Calculations with LDA, run in GPAW, are used to locate the pressure at which the density of BN (P6_3/mmc) comes to 2.718 g/cm³, with a tolerance of 0.020 g/cm³. Calculations are available at 0, 2, 4 and 8 GPa and at no other settings.

At 0 GPa, the starting point, the result is 2.381 g/cm³. So far the result is too low. It is known that pressure raises the density, and this points the search toward 2 GPa. The value there is 2.507 g/cm³. According to a straight line through the two most recent results, the target lies at about 5.3 GPa. Since the nearest setting available is 4 GPa, the next run is made there and gives 2.597 g/cm³. Drawing a straight line through the two latest points, one expects the target at roughly 6.7 GPa. At 8 GPa, the nearest setting available, the calculation gives 2.732 g/cm³. That is close enough to the target of 2.718 g/cm³, so no further run is needed.